The task is to find which of 15 crystals of space group I4/mmm that contain silicon has a density of 4.8 g/cm³, within 0.3 g/cm³. The density is calculated for one candidate at a time with PET-MAD-S 1.6 in UPET. The table below lists the mean atomic mass of each candidate, which is already known.

```
candidate,mean atomic mass (u)
Cs2SiCl2F4,48.98
LaAu2Si2,117.80
Hf4Co4Si7,76.42
Li2SiN2,14.00
Cu3Si,54.68
YFe2Si2,51.35
Co2NiSi6,38.34
LaRu2Si2,79.44
LaPd2Si2,81.58
CaCu2Si2,44.67
SrAg2Si2,71.91
Si,28.09
HfCo2Si2,70.51
YRu2Si2,69.44
NaLi2Si,16.24
```

In earlier results for crystals of space group I4/mmm that contain silicon, the density has mostly been higher where the mean atomic mass is higher, so the mean atomic mass serves as a guide for picking candidates. Our first calculation, for HfCo2Si2, gives a density of 9.0 g/cm³. Too high, so we choose a lower mean atomic mass. The next candidate is Si (28.09 u), which gives 2.2 g/cm³. The linear estimate from the last two results is a mean atomic mass of about 44.31 u. We take CaCu2Si2, the nearest candidate left with 44.67 u, and obtain 4.6 g/cm³. Since this matches 4.8 g/cm³ within the tolerance, the search ends with this crystal.